We want the thickness of a film with (110) faces at which AlCo (CsCl type) has a density of states near the Fermi level of 0.9 states/eV per atom, give or take 0.1 states/eV per atom, and find it with PBEsol in VASP. Only the settings 4, 6, 8 and 10 Å are available for runs.

A first calculation at 10 Å yields 0.6 states/eV per atom. The first run used the setting at one end of the range, and its value came out too low. That leaves only the settings on one side, so 6 Å is tried next. It gives 0.9 states/eV per atom. This meets the target of 0.9 states/eV per atom within the tolerance, so no further runs are needed.